Our aim is a crystal with a bulk modulus of 207 GPa, within 1 GPa, among 13 crystals that contain arsenic. We calculate candidates one after the other with GFN1-xTB in tblite.

The table shows the mean nearest-neighbour distance of every candidate, taken from earlier calculations.

```
candidate          mean nearest-neighbour distance (Å)
AlGa3SbAs3 (Pmm2)                                2.491
Al4SbAs2P (P-42m)                                2.404
Al8AsP7 (P3m1)                                   2.398
Al5AsP4 (I-4)                                    2.396
Ga4SbAs3 (Amm2)                                  2.516
Al7As2P3N2 (Imm2)                                2.252
B3AsPN (Cm)                                      1.766
In5As2P3 (C2)                                    2.590
Al2Ga2AsP3 (Fmm2)                                2.403
Al3GaAs2P2 (Pm)                                  2.389
Al2Ga2InAsP4 (Cm)                                2.401
AlGa2As3 (I-4m2)                                 2.459
Al4Ga2As5P (Cm)                                  2.412
```

Earlier results for crystals that contain arsenic show that those with a larger mean nearest-neighbour distance mostly have a lower bulk modulus, and this guides the choice.

Our first calculation, for Al2Ga2InAsP4, yields a bulk modulus of 69 GPa. To bring the value up, we take B3AsPN, a crystal with a smaller mean nearest-neighbour distance of 1.766 Å. The result is 207 GPa. With this result the crystal matches 207 GPa, and the search stops after two runs.